### Tuning the Fermi velocity of Ag3Pt (Cu3Au type) through the biaxial strain in the (001) plane

This part of the report searches for the biaxial strain in the (001) plane that gives Ag3Pt (Cu3Au type) a Fermi velocity of 8.558 ×10⁵ m/s, within 0.010 ×10⁵ m/s, based on calculations with PBEsol in VASP. Only the settings 0, +0.75, +1.5 and +2.25 % were available for the runs.

Starting at 0 %, the calculation returns 8.436 ×10⁵ m/s.

A value below the target was obtained in the first run, which used a setting at one end of the range. The search is therefore continued on the one remaining side, with +1.5 %. The result is 8.554 ×10⁵ m/s. This is close enough to the target of 8.558 ×10⁵ m/s, so the search ended after two runs.